We screen 12 crystals of space group C2 for an effective hole mass of 3.529 mₑ, with a tolerance of 0.100 mₑ. Each calculation uses mBJ in VASP 6.6.1 and treats a single candidate. All structures had been relaxed with r2SCAN before these calculations.

Earlier calculations give the band gap of each candidate, as listed below.

| candidate | band gap (eV) |
|---|---|
| AlGaCu2Te2Se2 | 1.2 |
| Si11C | 1.0 |
| Y3Sc3Ta2O14 | 4.7 |
| Cu5Au3O4 | 0.5 |
| Cu5Ag3O4 | 0.8 |
| Rb2GePbO4 | 3.9 |
| Cu2B2SeS3 | 2.1 |
| Nb2Pb3O8 | 3.9 |
| Ta2Pb3O8 | 4.1 |
| WSnO5 | 3.4 |
| Y2TaNbO8 | 4.5 |
| TiSi2O6 | 5.1 |

Earlier results for crystals of space group C2 show that a larger band gap mostly goes with a larger effective hole mass. This trend guides the choice of candidates. We compute Cu5Au3O4 first and obtain 0.838 mₑ. This falls short of the target. The next candidate has a larger band gap. We choose Rb2GePbO4, with 3.9 eV, which yields 3.583 mₑ. It matches 3.529 mₑ within the tolerance. The search ends after two runs.